Goal: a mean nearest-neighbour distance of 1.9938 Å for InGaZnO4 (R3m), within 0.0004 Å, by choice of biaxial strain in the (10-10) plane. The runs are done with r2SCAN in VASP. The choice of settings is limited to 0, +0.5, +1 and +1.5 %.

At 0 %, the first calculation yields 1.9858 Å. The value so far is too low. Since stretching a crystal usually moves its atoms apart, the next run uses +0.5 %. It gives 1.9881 Å. Fitting a straight line to the last two results puts the target near +1.74 %. The run at +1.5 %, the nearest setting, gives 1.9938 Å. The value is close enough to the target, so the search ends after three runs.